We run VASP with PBEsol at several values of the thickness of a film with (100) faces until the mean nearest-neighbour distance of WMoSi4 (C2/m) lies within 0.0030 Å of 2.5618 Å. The setup permits runs at 3.9, 7.8, 11.7 and 15.6 Å. No intermediate or further settings enter the calculation.

We begin with a run at 11.7 Å. It gives 2.5480 Å. We are below the target and do not yet know the direction, so we probe 7.8 Å. The result is 2.5309 Å. Wrong direction. The next run goes to 15.6 Å, on the opposite side, and returns 2.5605 Å. The value falls within the tolerance. We stop the search.

The table below lists all runs described above, in the order in which we make them.

| thickness (Å) | mean nearest-neighbour distance (Å) |
|---|---|
| 11.7 | 2.5480 |
| 7.8 | 2.5309 |
| 15.6 | 2.5605 |